**Tuning the lattice parameter c of Zr3GaMo3Sn (R3) by pressure**

This entry seeks the pressure at which Zr3GaMo3Sn (R3) has a lattice parameter c of 9.00 Å. A deviation of 0.01 Å is accepted. The runs use SevenNet-l3i5 in SevenNet 0.13.0. The permitted settings are 0, 3, 6, 9 and 12 GPa. Runs at other settings are not possible.

A first calculation at 0 GPa yields 9.17 Å. It is known that pressure usually shortens the lattice parameters. The value reached so far is too high. The next run therefore uses 6 GPa. Its result is 9.08 Å.

A straight line through the two latest points reaches the target at roughly 11.3 GPa. The setting 12 GPa comes closest. The run there gives 9.00 Å. The tolerance is met. The search is complete after three runs.

The following table records each run described above, from first to last.

| pressure (GPa) | c (Å) |
|---|---|
| 0 | 9.17 |
| 6 | 9.08 |
| 12 | 9.00 |